We searched 16 crystals that contain selenium for a minimum direct gap of 1.086 eV within 0.080 eV, calculating one candidate at a time with LDA in GPAW 26.7.0. All crystal structures had been relaxed with PBE before these calculations.

The known mean atomic mass of each candidate:

```
candidate    structure  mean atomic mass (u)
Na3YMgSe4        P-43m                 55.34
Mg3ZnSe3S          R3m                 50.91
Zn3Te2Se          Imm2                 88.39
K5AgSe3          P-62m                 60.03
Mg5Zn3SeS7        P3m1                 38.82
Cd2SeS             R3m                 83.96
Pb5Te4Se          C2/m                162.54
Sr3Se2S          P-6m2                 75.48
MgCd2Te2Se        P3m1                 97.22
Sc2AlGaSe6          R3                 66.04
ZnCd2SeS2         Imm2                 72.22
Al2GaInSe6          Cm                 71.23
Na3CaYSe4        P-43m                 57.09
Cd2PbSe2S        I-4m2                103.67
ZnCd3Te2Se2       Cmm2                101.97
MgCdSeS           P3m1                 61.94
```

Earlier results show that, for crystals that contain selenium, the minimum direct gap is mostly smaller when the mean atomic mass is higher. This guides which candidate comes next.

The search begins with Al2GaInSe6, at 0.363 eV. Too low. Next is Mg5Zn3SeS7, with the lower mean atomic mass of 38.82 u, giving 1.716 eV. The last two results, joined by a straight line, suggest a mean atomic mass of roughly 53.91 u. The remaining candidate nearest to it, Na3YMgSe4 at 55.34 u, yields 2.085 eV. With Na3YMgSe4, the value went the wrong way, which shows that the mean atomic mass is not the only factor. We go on. Since the value is too high, we pick MgCdSeS with its higher mean atomic mass (61.94 u) and obtain 1.119 eV. The result is within tolerance, so this is the crystal sought, and the search ends after four runs.